### Setting the density of FeCo2Pd (I4/mmm) by varying the biaxial strain in the (001) plane

The aim here is to find the biaxial strain in the (001) plane at which the density of FeCo2Pd (I4/mmm) comes to 9.64 g/cm³, within 0.02 g/cm³. Each step is a PBEsol calculation run in Quantum ESPRESSO. Calculations are available only at -2.4, -1.2, 0, +1.2 and +2.4 %, so the answer has to be one of these settings.

We begin at 0 % and obtain 9.81 g/cm³. +2.4 % is the next choice: the value is too high, and stretching a crystal usually lowers its density. It yields 9.64 g/cm³. This lies within the tolerance, so 9.64 g/cm³ counts as reached after two runs in total.